# On the uniaxial strain along x at which Ru (hcp) attains a set shortest interatomic distance

Target: a shortest interatomic distance of 2.641 Å for Ru (hcp), within 0.001 Å, reached by adjusting the uniaxial strain along x. Each run is a PBE calculation in the unnamed code. No settings other than -3, -2.5, -2, -1.5, -1, -0.5, 0, +0.5, +1, +1.5, +2 and +2.5 % are available for runs.

The first run is made at −2.5 %. Result: 2.646 Å. So far the result is too high. It is known that stretching a crystal usually moves its atoms apart. The next setting was therefore −3 %, which gave 2.640 Å. With this, the target of 2.641 Å is matched within the tolerance. The search ends here.